Search over biaxial strain in the (001) plane for a set density of Cd3Br4F2 (I4/mmm)

The question is which biaxial strain in the (001) plane brings the density of Cd3Br4F2 (I4/mmm) to 4.03 g/cm³, within 0.01 g/cm³. Calculations with SevenNet-0 in SevenNet 0.13.0 answer it. Runs are possible only at 0, +0.8, +1.6 and +2.4 %.

The first run, at 0 %, gives 4.08 g/cm³. The value so far is too high. It is known that stretching a crystal usually lowers its density. This points to +1.6 %. The run there gave 3.97 g/cm³. A straight line through the last two runs reaches the target near +0.73 %. The nearest available setting is +0.8 %. It gives 4.03 g/cm³. This is within the tolerance. The search ends.